### The density of states near the Fermi level of TiAs (rock salt) as a function of biaxial strain in the (001) plane

This section follows a search for the biaxial strain in the (001) plane at which the density of states near the Fermi level of TiAs (rock salt) equals 0.748 states/eV per atom within 0.004 states/eV per atom, using LDA in FLEUR MaX-R8.1. The crystal structures used here had been relaxed beforehand with PBE. Runs exist for -4.5, -3, -1.5 and 0 % and for no other settings, so the question has to be answered on this grid.

Our first run is at 0 %. It gives 0.804 states/eV per atom. Since the first run, made at the end of the range, gave a value that was too high, every setting that could lower it lies on the same side. We take -3 % next and find 0.745 states/eV per atom. With this value inside the tolerance, the search is complete after two runs.